Screening crystals of space group P4mm for a target minimum direct gap

We look among 13 crystals of space group P4mm for one with a minimum direct gap of 2.1 eV, within 0.1 eV. The minimum direct gap is calculated for one candidate at a time, with r2SCAN+D3(BJ) in VASP 6.6.1. The table lists the volume per atom of each candidate, taken from earlier calculations.

| candidate | volume per atom (Å³) |
|---|---|
| MgSn3O4 | 17.3 |
| MgZrO3 | 13.9 |
| MgHfO3 | 13.4 |
| MgTiO3 | 12.2 |
| MgZnSn2O4 | 14.3 |
| MgSn5O6 | 17.3 |
| MgGeO3 | 11.1 |
| ZnCdSn2O4 | 14.9 |
| MgTiSe3 | 28.5 |
| MgTiS3 | 24.4 |
| MgSnO3 | 13.5 |
| ZnSn5O6 | 17.1 |
| SrSnO2 | 16.8 |

In earlier results for crystals of space group P4mm, a smaller minimum direct gap mostly comes with a larger volume per atom. Candidates are chosen with this in mind.

First, MgTiS3: the minimum direct gap is 1.7 eV.

Since the value is too low, we try MgSn3O4. Its volume per atom of 17.3 Å³ is smaller. The result is 2.0 eV.

The tolerance is met. The search is complete after two runs.